We determine the uniaxial strain along z at which the volume per atom of Sr (fcc) reaches 55.10 Å³, within 0.10 Å³, using PBE calculations in the unnamed plane-wave code. Calculations are available only at -3, -2.5, -2, -1.5, -1, -0.5, 0, +0.5, +1, +1.5, +2, +2.5 and +3 %.

A first run at 0 % returns 54.78 Å³. The value so far is too low. Since stretching a crystal usually gives it more volume, the next run used +3 %, which gave 56.43 Å³. Drawing a straight line through the last two results gives about +0.58 % for the target. At +0.5 %, the nearest setting available, the result is 55.06 Å³. This value falls within the tolerance, and no further runs are needed.

The following table summarizes all runs in the order in which they were carried out.

\begin{tabular}{lr}
\hline
strain (\%) & volume per atom (Å³) \\
\hline
0 & 54.78 \\
3 & 56.43 \\
0.5 & 55.06 \\
\hline
\end{tabular}